A prescribed volume per atom for ZrHfO4 (P-4m2) and the strain along [110] under uniaxial stress required to reach it

It is asked at which strain along [110] under uniaxial stress the volume per atom of ZrHfO4 (P-4m2) reaches 10.721 Å³, within 0.010 Å³. The question is answered by calculations with LDA in Quantum ESPRESSO 7.5. The settings open to calculation are restricted to -1.6, -0.8, 0, +0.8 and +1.6 %.

The first run, at 0 %, gives 10.690 Å³. The value obtained so far is too low. Since stretching a crystal usually gives it more volume, the next run is made at +1.6 %, which gives 10.797 Å³. A straight line through the last two runs reaches the target at about +0.46 %. The nearest available setting is +0.8 %, which gives 10.743 Å³. No setting meets the tolerance. The settings 0 % and +0.8 % are neighbours, and their results enclose the target of 10.721 Å³ without either coming close enough. Of the two, +0.8 % comes closest, giving 10.743 Å³. Interpolating linearly between them, the target would be reached at about +0.47 %.